# Tuning the band gap of Cd4Te2SeS (P3m1) by biaxial strain in the (0001) plane

For Cd4Te2SeS (P3m1), the biaxial strain in the (0001) plane that gives a band gap of 0.81 eV, within 0.01 eV, is sought with HSE06@PBE calculations in GPAW 26.7.0. The geometries come from an earlier relaxation with r2SCAN. Only the settings -0.75, 0, +0.75 and +1.5 % are available for runs.

Run one: −0.75 %, with 0.78 eV. The first run sat at the edge of the settings and fell short. Only one side is left to try. +0.75 % comes next and yields 0.85 eV. The last two runs, joined by a straight line, point to about −0.11 %. 0 % is the closest available and gives 0.81 eV. The result lies within tolerance, and the search is complete after three runs.